### Search among crystals of three elements for a crystal with a given maximum zone-centre phonon frequency without LO shift

This search looked for a crystal among 12 crystals of three elements whose maximum zone-centre phonon frequency without LO shift was 650.30 cm⁻¹ to within 30.00 cm⁻¹. Each candidate was calculated separately with optB88-vdW in SIESTA. The following values of volume per atom, one per candidate, came from earlier calculations.

| candidate | structure | volume per atom (Å³) |
|---|---|---|
| HfSeS | P3m1 | 23.97 |
| Cd2AsI | R3m | 33.06 |
| GaInN2 | R-3m | 11.66 |
| PtSnS4 | P2/m | 20.98 |
| ZrHfO4 | P-4m2 | 11.39 |
| GaInP2 | P3m1 | 24.07 |
| YNbO4 | P-4m2 | 11.68 |
| HgPbS2 | P3m1 | 31.53 |
| LiTaO3 | Cmcm | 14.15 |
| TiZnNi2 | Pmmm | 12.60 |
| InBN2 | P-6m2 | 12.37 |
| RbKAu2 | Heusler | 30.64 |

Among crystals of three elements, a larger volume per atom had mostly gone with a lower maximum zone-centre phonon frequency without LO shift in earlier results, and the choice was guided by this.

The search began with Cd2AsI, whose maximum zone-centre phonon frequency without LO shift came out as 209.87 cm⁻¹.

Since the last result fell short of the target, PtSnS4 was tried next, as its volume per atom of 20.98 Å³ was smaller. It gave 322.99 cm⁻¹.

The result was below the target, so the next candidate had a smaller volume per atom. This was ZrHfO4 (11.39 Å³), which gave 647.75 cm⁻¹.

The candidate ZrHfO4 gave 647.75 cm⁻¹, which met the target, and the search stopped after three runs.